### Matching a set volume per atom across crystals of three elements

This entry searches 15 crystals of three elements for a volume per atom of 17.89 Å³. A deviation of 0.70 Å³ is accepted. Each candidate is calculated in turn with PBEsol in the unnamed code.

The table gives the known mean atomic mass for every candidate.

```
candidate,mean atomic mass (u)
AlGa3Sb4 (Amm2),90
MnCuO2 (I4_122),38
GdInPt4 (F-43m),175
Mg2Zn3O5 (R3m),32
NbGeSb (P4/nmm),96
GdPtSb (half-Heusler),158
TiSnTe (P3m1),98
Ca2In2O5 (I4/mmm),43
Ge5SnTe6 (Pm),104
HfCrN2 (P-6m2),65
MoSi7C8 (R3m),24
Zr3VC4 (Cmmm),47
K2Ga3Cd3 (R3m),78
Rb2SeBr6 (Fm-3m),81
Sc5NiAg4 (P4/mmm),71
```

Earlier results for crystals of three elements show a trend. Those with a higher mean atomic mass mostly have a larger volume per atom. This guides the choice of candidate.

First, Rb2SeBr6 is calculated. It gives 31.85 Å³.

This is above the target. The next candidate should have a lower mean atomic mass. The choice is Mg2Zn3O5 (32 u), which gives 11.84 Å³.

The linear estimate from the last two results is a mean atomic mass of roughly 47 u. Zr3VC4, with 47 u, is the closest of those left, and its result is 11.71 Å³.

The result for Zr3VC4 moved away from the target. This runs against the rule of thumb. So the mean atomic mass is not all that counts. The search goes on. A result that is too low calls for a higher mean atomic mass. The candidate K2Ga3Cd3 has 78 u. It yields 23.50 Å³.

If the last two results are joined by a straight line, the target corresponds to a mean atomic mass of roughly 63 u. Among those not yet calculated, HfCrN2 (65 u) is nearest, and the result is 9.91 Å³.

The last two results, joined by a straight line, suggest a mean atomic mass of about 73 u. Among those left, Sc5NiAg4 (71 u) is closest, and it gives 18.52 Å³.

This result meets the target of 17.89 Å³. The search ends with this crystal.